Finding a crystal with a set minimum direct gap among crystals that contain nitrogen

I searched 12 crystals that contain nitrogen for one with a minimum direct gap of 4.4 eV, allowing 0.1 eV either way. The minimum direct gap of each candidate came from a separate PBE calculation in CP2K. For the crystal structures, a relaxation with another method, PBEsol, was done first. What we did know from the start is the mean atomic mass of each crystal:

```
candidate,structure,mean atomic mass (u)
Ga5C3N,P6_3mc,44
Ti3Si3N8,R3,24
LuScGaN3,I4mm,55
YAl2N3,Cmc2_1,31
GaN,wurtzite,42
Y6AlInN8,C2/m,49
Al2BN3,I-4m2,18
Hf2N2O,Cm,80
Sc2AlGaN4,P3m1,30
YScAlN3,Amm2,34
Sr6SiSN2,P4/mmm,61
Si3N4,I-43d,20
```

A helpful pattern from earlier work on crystals that contain nitrogen is that those with a higher mean atomic mass mostly have a smaller minimum direct gap. We can use that to decide which candidate to try.

The first candidate is LuScGaN3, and its minimum direct gap comes out at 0.3 eV.

This is less than the target, which points toward a lower mean atomic mass. Si3N4, with 20 u, gives 4.3 eV.

This is close enough to the target of 4.4 eV, so the search ends here, after two runs.